Goal: find which of 10 films with (100) faces has a net spin moment per atom of 1.02 μB, within 0.06 μB. The net spin moment per atom is calculated for one candidate at a time with PBEsol in GPAW. From earlier calculations, density of states near the Fermi level for each candidate is as follows.

```
candidate        crystal structure    film  DOS within 0.2 eV of the Fermi level (states/eV per atom)
VO2(100)                    rutile   4.5 Å                                                        0.4
Mn2CuSn(100)                  Ama2   6.4 Å                                                        0.8
Fe3Ni2Pt(100)                 C2/m   3.8 Å                                                        1.1
Tl2NiSnTe4(100)              I-42m   4.2 Å                                                        0.9
Co4NiPt2(100)                 C2/m  12.7 Å                                                        1.2
Mn2SiGe(100)                  P2_1  13.7 Å                                                        0.6
Mn2Sb(100)                  P4/nmm   5.8 Å                                                        1.1
MgMnGe(100)                 P4/nmm   3.8 Å                                                        0.7
MoO2(100)                   rutile   4.6 Å                                                        0.7
VMnAs(100)                  P4/nmm   3.6 Å                                                        1.0
```

The choice follows earlier results for films with (100) faces: those with a higher density of states near the Fermi level mostly have a larger net spin moment per atom as well. A first calculation for Mn2Sb(100) gives 1.78 μB. Since the value is too high, MgMnGe(100) is tried next for its lower density of states near the Fermi level of 0.7 states/eV per atom. It gives 0.98 μB. The search ends here, with this crystal as the answer.